For ZnSnBr6 (single layer), the biaxial strain in its plane is varied until the ionisation energy is within 0.007 eV of 7.205 eV. All runs use RPBE+D3 in VASP 6.6.1. The data set contains runs at 0, +1, +2 and +4 % and at no other settings.

A first calculation at 0 % gives 7.056 eV. +2 % is run second. The first run used an extreme setting and gave too low a value, which leaves only settings on one side. The value for +2 % is 7.134 eV. The last two runs, joined by a straight line, give an estimate of +3.8 %. At +4 %, the nearest setting available, the result is 7.200 eV. This value meets the target within the tolerance, and the search is finished after three runs.

The following table lists every run described above, in order of execution.

```json
[
  {"strain (%)": 0, "ionisation energy (eV)": 7.056},
  {"strain (%)": 2, "ionisation energy (eV)": 7.134},
  {"strain (%)": 4, "ionisation energy (eV)": 7.200}
]
```